Which of the crystals that contain tin reaches a target Debye temperature

Using MACE-MPA-0 in MACE, we calculate the Debye temperature of 12 crystals that contain tin one after another until one reaches 403.3 K within 20.0 K. We list the known mean atomic mass of all candidates below.

| candidate | mean atomic mass (u) |
|---|---|
| ZnSnSb2 (I-42d) | 106.90 |
| Ba3HfSnO7 (I4mm) | 68.43 |
| Ge3Sn (P-4m2) | 84.15 |
| CuAuSn2 (P-3m1) | 124.48 |
| HfGe2SnO8 (C222) | 47.54 |
| Mg2Zn2Ge3SnO12 (R3) | 35.40 |
| Ge3Sn5 (P-43m) | 101.43 |
| InCuSn2 (P-6m2) | 103.95 |
| MgSnO3 (cubic perovskite) | 38.20 |
| CdGe2SnO7 (C2) | 44.40 |
| Rb3KSn2I12 (P1) | 114.21 |
| Ti2GeSnO8 (P-1) | 34.59 |

For crystals that contain tin, earlier results link a higher mean atomic mass to a lower Debye temperature in most cases, which directs the search.

A first calculation for Ge3Sn5 gives 167.9 K.

To bring the value up, we select Ba3HfSnO7, whose mean atomic mass of 68.43 u is lower, and obtain 394.9 K.

With this result, the search finds the crystal that matches the target of 403.3 K.